One candidate at a time, SevenNet-0 calculations in SevenNet 0.13.0 give the mean nearest-neighbour distance of 9 crystals that contain germanium, until one reaches 2.3538 Å within 0.0400 Å.

The known mean atomic mass of the candidates is as follows.

| candidate | structure | mean atomic mass (u) |
|---|---|---|
| Si3GeO8 | Pmmm | 24 |
| ZrTiGe2O6 | I4mm | 38 |
| Ge3SnTe3Se | Cm | 100 |
| Ge2SnO3 | I4/mmm | 52 |
| SiGe2SnO8 | P2/m | 35 |
| Y2Re4SiGeC2 | Amm2 | 105 |
| Ge3SnTe4 | Cmmm | 106 |
| LiLaGeP2 | Pmmm | 56 |
| Ti3Pt3Si2Ge | P-6 | 95 |

In crystals that contain germanium, the mean nearest-neighbour distance is mostly larger when the mean atomic mass is higher, as earlier results show. The search uses this trend to pick candidates.

The first candidate is LiLaGeP2, with a mean nearest-neighbour distance of 2.6584 Å.

The result is too high, so the next candidate has a lower mean atomic mass: SiGe2SnO8, with 35 u. It gives 1.8799 Å.

From the last two results, a linear estimate puts the target at about 48 u in mean atomic mass. Among those left, Ge2SnO3 is nearest at 52 u, and its result is 2.0272 Å.

Result of the search: no match. Over three runs, the computed values together with the search rule have placed the expected mean atomic mass between 52 u and 56 u, and no untried candidate is in that range. The closest value obtained is 2.6584 Å for LiLaGeP2.